### A target Young's modulus among crystals of space group Pmmm

I look for a Young's modulus of 93 GPa, within 10 GPa, among 15 crystals of space group Pmmm. The calculations are done with PET-MAD-S 1.6 in UPET 0.3.1, one crystal at a time.

For each candidate the mean nearest-neighbour distance is already available from earlier calculations. I list them here.

\begin{tabular}{lr}
\hline
candidate & mean nearest-neighbour distance (Å) \\
\hline
ZrTiV2Si4 & 2.56 \\
TaVW2 & 2.74 \\
NaSc2AgTeSe3 & 2.82 \\
ZrTa3C4 & 2.24 \\
Zr2Pb2N3F3 & 2.26 \\
AlAuPt10As2 & 2.58 \\
ZrTi3Si4 & 2.63 \\
TiTaSi2 & 2.58 \\
ZrNb3C4 & 2.25 \\
CsPbICl2 & 3.14 \\
CsSnI2Cl & 3.20 \\
NbVSi2 & 2.54 \\
ZrTaSi2 & 2.65 \\
HfTaSi2 & 2.63 \\
La2In3Sn2Pb & 3.34 \\
\hline
\end{tabular}

For crystals of space group Pmmm, I know from earlier results that the Young's modulus mostly falls as the mean nearest-neighbour distance rises. Where I need a lower Young's modulus, I pick a candidate whose mean nearest-neighbour distance is larger.

Starting with ZrTa3C4, I get 370 GPa. That is too high, so I turn to a crystal with a larger mean nearest-neighbour distance: CsPbICl2, at 3.14 Å. It gives 14 GPa. Drawing a straight line through the two latest points, I expect the target at a mean nearest-neighbour distance of about 2.94 Å. I take NaSc2AgTeSe3, at 2.82 Å, the nearest one left, and obtain 102 GPa. The result for NaSc2AgTeSe3 is 102 GPa, which meets the target of 93 GPa after three runs.